I looked for the biaxial strain in the (100) plane at which the volume per atom of LaZnSbS (P4/nmm) reaches 24.8 Å³, within 0.1 Å³, by calculating it with r2SCAN in the unnamed code. Only -4.5, -3, -1.5 and 0 % can be used as settings.

A first run at -3 % results in 25.1 Å³.

At this point the result was too high. It is known that stretching a crystal usually gives it more volume, so the next run used -4.5 % and gave 24.8 Å³.

This falls within the tolerance, which ends the search after two runs.